Matching a wanted minimum direct gap within a set of crystals of four elements

Which of 11 crystals of four elements has a minimum direct gap of 0.9 eV, within 0.1 eV? We calculate the minimum direct gap for one candidate at a time, with r2SCAN in VASP.

Below is the volume per atom of each candidate, as found in earlier calculations.

| candidate | volume per atom (Å³) |
|---|---|
| YSc2AlO6 (R-3) | 11.79 |
| ZrHf2TiO8 (P2) | 13.36 |
| Al4GaAs3N2 (I-4m2) | 17.16 |
| AlGa3SbP3 (Pmm2) | 22.25 |
| ScAl3In4N8 (Pm) | 13.44 |
| SrLaScO4 (I4mm) | 14.67 |
| Y2VPO8 (I-4m2) | 12.68 |
| Si3Ge2SnN8 (C2) | 10.99 |
| GaSbAsP (R3m) | 28.67 |
| Be3CdSeS3 (Amm2) | 17.83 |
| Mg2AlCuTe4 (I-42m) | 30.48 |

The volume per atom helps us here. In earlier results for crystals of four elements, crystals with a larger volume per atom mostly had a smaller minimum direct gap.

1. First we calculate SrLaScO4. Its minimum direct gap is 3.8 eV.
2. This lies above the target. So we move to a larger volume per atom. GaSbAsP has 28.67 Å³ and gives 0.9 eV.

So this is the crystal we were looking for.